# The volume per atom of MgZnO2 (C2/m) as a function of biaxial strain in the (001) plane, with a search for a target value

Using PET-MAD-S 1.6 in UPET 0.3.1, I searched for the biaxial strain in the (001) plane that gives MgZnO2 (C2/m) a volume per atom of 9.36 Å³, within 0.03 Å³. The available settings are -1.5, 0, +1.5 and +3 %, and I have no runs between them.

My first run is at +3 % and yields 9.89 Å³.

The value so far is too high. Since stretching a crystal usually gives it more volume, I moved to +1.5 %, which gave 9.71 Å³.

A linear estimate from the last two runs puts the target near -1.4 %, so I run at -1.5 %, the closest available setting. It gives 9.35 Å³.

That is close enough to the target of 9.36 Å³, and the search ends here.